# Search over share of Cl replaced by Br for a given electron affinity in MgCl2 (single layer)

This section looks for the share of Cl replaced by Br at which the electron affinity of MgCl2 (single layer) is 2.46 eV, within 0.02 eV. All runs use PBEsol in VASP. Calculations can be carried out only at the following settings: 0, 16.7, 66.7, 83.3 and 100 %.

A first run at 0 % yields 2.17 eV. Because the opening run used the extreme setting and fell short of the target, the remaining options all lie on one side of it. Next in line is 16.7 %, with a result of 2.22 eV.

The last two runs, joined by a straight line, put the target near 97 %. 100 % is the closest available setting and gives 2.51 eV. A straight line through the last two runs reaches the target at about 86 %. The nearest available setting is 83.3 %, which gives 2.45 eV. Here the result falls within the tolerance, which concludes the search.